To establish the pressure that gives Bi5Sb3 (R3m) a volume per atom of 33.96 Å³ (tolerance 0.20 Å³), a series of r2SCAN+rVV10 calculations was performed with the unnamed code. Runs are available at 0, 1.5, 3 and 4.5 GPa and at no other settings.

At 3 GPa, the initial run gave a value of 31.66 Å³. The current result was too low, and given that pressure lowers the volume per atom, the appropriate next setting was 1.5 GPa. This run returned 32.63 Å³.

A linear estimate based on the last two runs places the target near −0.6 GPa. We therefore calculated at 0 GPa, the closest available setting, and obtained 33.89 Å³. With this value inside the tolerance, the search was concluded.